The question taken up next concerns Ni4Pd (R-3m): which share of Pd replaced by Pt gives it a lattice parameter a of 4.498 Å, to within 0.002 Å? It is settled by calculations with MACE-MPA-0 in MACE. Calculations are available at 0, 33.3, 66.7 and 100 % and at no other settings.

The first run, at 66.7 %, gives 4.509 Å. Too high as it stands, the result leaves open which direction to take, so a second calculation follows at 33.3 %. It yields 4.497 Å. That is close enough to the target of 4.498 Å, so no further run is needed.